This section looks for the strain along [010] under uniaxial stress at which the band gap of AlGa3O6 (Cm) is 2.28 eV, within 0.01 eV. All runs use PBEsol+D3 in SIESTA. Relaxation of the structures had been done with PBE in advance. Calculations can be carried out only at the following settings: -1.6, -0.8, 0, +0.8 and +1.6 %.

At -1.6 %, the first run gives 2.32 eV. With the first run at the end of the available range and its result too high, all remaining candidates lie on one side. -0.8 % is tried next and gives 2.30 eV.

Drawing a straight line through the last two results points to about 0.00 %. At 0 %, the nearest setting available, the result is 2.28 eV. That result lies within the tolerance, so the search stops here after three runs.